Here the question is which of 15 crystals of two elements reaches a Fermi velocity of 2.12 ×10⁵ m/s, within 0.20 ×10⁵ m/s. The candidates are calculated with SOGGA in VASP, one at a time.

Earlier calculations already give the volume per atom of each candidate, as listed in the table below.

| candidate | volume per atom (Å³) |
|---|---|
| CoNi3 (Cu3Au type) | 10.3 |
| Ta3W (Fm-3m) | 17.0 |
| NbSi (Cmcm) | 15.0 |
| HfSi (Cmcm) | 16.5 |
| PtRu (P4/nmm) | 14.0 |
| TiPd (Pmma) | 14.9 |
| NiSe (NiAs type) | 14.5 |
| V3W (Fm-3m) | 13.6 |
| TaNb3 (Fm-3m) | 17.4 |
| PdSn (NiAs type) | 19.5 |
| TiSi (Cmcm) | 14.4 |
| In2Pt (antifluorite) | 21.3 |
| PdTe (NiAs type) | 20.7 |
| ZnTe (rock salt) | 22.2 |
| PtPb2 (fluorite) | 24.8 |

In earlier results for crystals of two elements, the volume per atom and the Fermi velocity have mostly risen together, so that a larger volume per atom usually means a higher Fermi velocity. We follow this pattern when choosing the next candidate.

1. The first candidate is TaNb3, with a Fermi velocity of 5.42 ×10⁵ m/s.
2. Too high. V3W, with a smaller volume per atom of 13.6 Å³, comes next. It yields 4.48 ×10⁵ m/s.
3. This is too high, so a crystal with a smaller volume per atom comes next: CoNi3, with 10.3 Å³. It gives 2.21 ×10⁵ m/s.

This matches the target within the tolerance, so this crystal is the one we were looking for.